**Crystals that contain lanthanum: looking for a suitable density of states near the Fermi level**

To find a crystal with a density of states near the Fermi level of 0.818 states/eV per atom (within 0.020 states/eV per atom) among 12 crystals that contain lanthanum, I ran PBEsol calculations in VASP 6.6.1, one candidate after another. Earlier calculations already give us the mean nearest-neighbour distance for every candidate, listed here:

\begin{tabular}{lrr}
\hline
candidate & structure & mean nearest-neighbour distance (Å) \\
\hline
CsLaTi2Se6 & P-6m2 & 2.715 \\
LaMnSi2 & P4/mmm & 2.599 \\
LaMg2Mn & P4/mmm & 2.944 \\
LaH2 & fluorite & 2.421 \\
LaPbBi2 & P4/mmm & 3.435 \\
LaFe2P2 & I4/mmm & 2.367 \\
LaAu & CsCl type & 3.215 \\
LaScTi2O6 & Cm & 2.011 \\
LaCrSi & P4/nmm & 2.663 \\
La2VCoSe6 & P4/mmm & 2.541 \\
Ba2LaIrO6 & R-3 & 2.163 \\
LiLaCu4Ge4 & P4mm & 2.530 \\
\hline
\end{tabular}

Among crystals that contain lanthanum, a larger mean nearest-neighbour distance usually goes with a higher density of states near the Fermi level, at least in earlier results. That steered which candidates I picked.

For LaFe2P2, the first candidate, the density of states near the Fermi level came out as 0.694 states/eV per atom. With the result too low, I turned to LaMnSi2, which has a larger mean nearest-neighbour distance (2.599 Å), and obtained 0.806 states/eV per atom. This crystal fits the target, so no further candidates needed checking.